### Matching a required net spin moment per atom within crystals that contain palladium

This section searches 15 crystals that contain palladium for a net spin moment per atom of 0.558 μB, with a tolerance of 0.040 μB. Each candidate is calculated in turn with WC using FLEUR. Structural relaxation preceded these calculations and was performed with PBE.

The following table reports the density of states near the Fermi level of each candidate from earlier calculations.

```
candidate              DOS within 0.2 eV of the Fermi level (states/eV per atom)
MnCoNiPd (Pmmm)                                                            1.149
MnPdSb (half-Heusler)                                                      0.312
MnFePdPt (Pmmm)                                                            1.057
SmGa3Pd (I-4m2)                                                            2.656
Ni3Pd (P-6m2)                                                              2.116
FePd (R-3m)                                                                0.942
MnPd3 (I4/mmm)                                                             0.896
Co4PdPt (R-3m)                                                             1.144
CoNiPdPt (P4mm)                                                            1.175
MnCoPd2 (Pmmm)                                                             0.842
CoPdPt (P3m1)                                                              1.111
Ni2PdPt (I4/mmm)                                                           1.533
Ni3Pd5 (Cmm2)                                                              1.645
MnCoPd3Pt3 (P-4m2)                                                         1.212
PdRu4Si (P-6m2)                                                            1.402
```

Within crystals that contain palladium, earlier results link a higher density of states near the Fermi level to a smaller value of net spin moment per atom in most cases. The candidates are chosen accordingly. The first candidate is MnCoPd3Pt3, with a net spin moment per atom of 0.960 μB. Because the result is too high, Ni3Pd5 is calculated next. Its density of states near the Fermi level of 1.645 states/eV per atom is higher, and it yields 0.509 μB. A linear estimate from the last two results puts the target near a density of states near the Fermi level of 1.598 states/eV per atom. The nearest remaining candidate is Ni2PdPt (1.533 states/eV per atom), which yields 0.539 μB. This is the crystal that was looked for, and the search ends.